# Adjusting biaxial strain in the (100) plane to reach a target strain normal to the plane for HfGeSn2O8 (Pmmm)

The task is to find the biaxial strain in the (100) plane at which HfGeSn2O8 (Pmmm) has a strain normal to the plane of 1.2 %, to within 0.1 %. I use MACE-MPA-0 in MACE for the runs. Calculations can be run at -1.6, -0.8, +0.8 and +1.6 %, but not at values in between or beyond these.

At +1.6 %, the first calculation yields -1.0 %. So far the result has been too low. A crystal that is stretched in a plane usually gets thinner across it, which is why I chose +0.8 % for the next run. The result was -0.5 %. The straight line through the last two results crosses the target at about -1.92 %. At the nearest setting, -1.6 %, I get 1.2 %. This meets the target: -1.6 % gives 1.2 %. I needed three runs.